# The mean nearest-neighbour distance across crystals of three elements: a search for a set value

This search looks for a crystal with a mean nearest-neighbour distance of 2.588 Å, within 0.020 Å, among 11 crystals of three elements. Each candidate is calculated separately with PET-MAD-S 1.6 as implemented in UPET 0.3.1. The table below gives the known mean atomic mass of every candidate.

```
candidate  structure  mean atomic mass (u)
Hf3Ni2Si3       Cmcm                  92.1
VAg3O4          C2/c                  54.8
CuAu3Sn4        C2/m                 141.2
Ca3AsF3        Pm-3m                  36.0
MgCdTe2        P-4m2                  98.0
CdPbTe2        Fd-3m                 143.7
InAg4Ge        P-6m2                 103.2
TaVS5             Pm                  56.0
Ag8SnSe6      Pmn2_1                  97.0
Li3BrCl2        Immm                  28.6
TaNb3Mo2       P-3m1                 108.6
```

The selection relies on a trend seen in earlier results for crystals of three elements: a higher mean atomic mass mostly accompanies a larger mean nearest-neighbour distance. The first candidate is InAg4Ge, with a calculated mean nearest-neighbour distance of 2.778 Å. This is above the target, so a crystal with a lower mean atomic mass is taken next: Hf3Ni2Si3, with a mean atomic mass of 92.1 u. It gives 2.442 Å. A linear estimate from the last two results puts the target near a mean atomic mass of 96.9 u. The nearest remaining candidate is Ag8SnSe6 (97.0 u), which yields 2.589 Å. This lies within the tolerance, which identifies this crystal as the one sought.